Setting the density of TiTaSi4 (F222) by strain along [100] under uniaxial stress

Target: a density of 6.68 g/cm³ for TiTaSi4 (F222), to within 0.01 g/cm³, by varying the strain along [100] under uniaxial stress. Calculations were done with PBEsol in VASP. We can carry out calculations at 0, +1.5, +3 and +4.5 %, and at no other settings.

We started at 0 %, which gives 6.72 g/cm³. The current value is too high. As stretching a crystal usually lowers its density, +3 % is the sensible next step, and it gives 6.58 g/cm³. A straight line through the last two runs reaches the target at about +0.9 %. The nearest available setting is +1.5 %, which gives 6.65 g/cm³. No available setting hits 6.68 g/cm³ closely enough. It sits between the values for the neighbouring settings 0 % and +1.5 %, with +1.5 % the closer at 6.65 g/cm³. A linear estimate between the two reaches the target at about +0.9 %.